The task is to find which of 10 crystals of space group P-4m2 that contain tellurium has a lattice parameter a of 4.49 Å, within 0.03 Å. Single-candidate runs with PBE in VASP are used. The following table gives the mean atomic mass, known beforehand, for every candidate.

| candidate | mean atomic mass (u) |
|---|---|
| Mg2TeS | 52.1 |
| Zn3CdTe2S2 | 78.5 |
| Zn3CdTe2Se2 | 90.2 |
| Zn3CdTe2O2 | 74.5 |
| CdCoTe2 | 106.6 |
| K3NaTe2 | 65.9 |
| KCuTeN2 | 51.7 |
| Hg2TeS | 140.2 |
| HgPbTe2 | 165.7 |
| InCuTe2 | 108.4 |

Trend for crystals of space group P-4m2 that contain tellurium from earlier results: higher mean atomic mass, mostly larger lattice parameter a. The search follows this trend.

KCuTeN2 is taken first. Result: 4.03 Å.

The value is below the target. The next candidate, Zn3CdTe2S2, has a higher mean atomic mass (78.5 u) and gives 4.19 Å.

The straight line through the two latest results reaches the target near a mean atomic mass of 128.7 u. The nearest candidate left is Hg2TeS, at 140.2 u, which gives 4.48 Å.

This is within the tolerance of the target, so this crystal is the one sought.